## Control of the effective electron mass of Zr2TiGeO8 (Cm) by the biaxial strain in the (100) plane

For Zr2TiGeO8 (Cm), the biaxial strain in the (100) plane is sought at which the effective electron mass comes to 1.63 mₑ within 0.02 mₑ. The runs use PBEsol in Quantum ESPRESSO. Calculations are available only at the following settings: 0, +1, +2 and +3 %.

The search begins at +3 %, with a result of 1.29 mₑ. A value that is too low at an extreme setting leaves one direction open. The search moves to +2 %, which gives 1.34 mₑ. The last step went the right way but not far enough, so the next run is at 0 %. It gives 1.62 mₑ. With this value inside the tolerance, the search is complete after three runs.